### Finding the pressure that gives Al3InN4 (Pm-3m) the wanted mean nearest-neighbour distance

So here's the problem: for Al3InN4 (Pm-3m), what pressure gives a mean nearest-neighbour distance of 2.1097 Å, to within 0.0010 Å? We'll work it out with LDA calculations in Quantum ESPRESSO. The set of possible runs is limited to 0, 3, 6 and 9 GPa.

So first we try 3 GPa. That gives 2.1009 Å.

The value so far is too low. We know that pressure usually brings the atoms closer together, so the next setting should lie on the side that corrects this. That points to 0 GPa, which gives 2.1091 Å. That meets the target of 2.1097 Å within the tolerance. The search took two runs in total.